The question here is the pressure at which Ti2InB2 (P-6m2) attains a density of 6.36 g/cm³, within 0.02 g/cm³, and it is answered by calculations with PBEsol in the unnamed plane-wave code. Runs could be performed at -2, -1, 0, 0.3, 0.7, 1.5, 3, 5, 7.5 and 10 GPa and at no other settings.

A first calculation at 0 GPa gives 6.09 g/cm³. Here the value was too low, and pressure raises the density. The next setting chosen on that basis was 3 GPa, giving 6.20 g/cm³. On a straight line through the two latest results, the target falls at about 7.36 GPa, and the run at 7.5 GPa, the nearest available setting, gives 6.36 g/cm³. That result is within the tolerance, and no further runs were needed.